Search over pressure for a target density in CdSe (zinc blende)

We looked for the pressure at which CdSe (zinc blende) has a density of 6.14 g/cm³, to within 0.02 g/cm³, using LDA in CP2K 2026.2. The possible settings were 0, 1, 2, 3 and 4 GPa, and runs were restricted to these.

We started at 0 GPa, which gave 5.77 g/cm³. Because pressure raises the density and the last result was too low, the next setting followed directly: 2 GPa. Its run gave 5.96 g/cm³. A linear estimate from the last two runs gave about 3.9 GPa. At 4 GPa, the nearest available setting, the result was 6.14 g/cm³. With that, the target was met and the search was closed.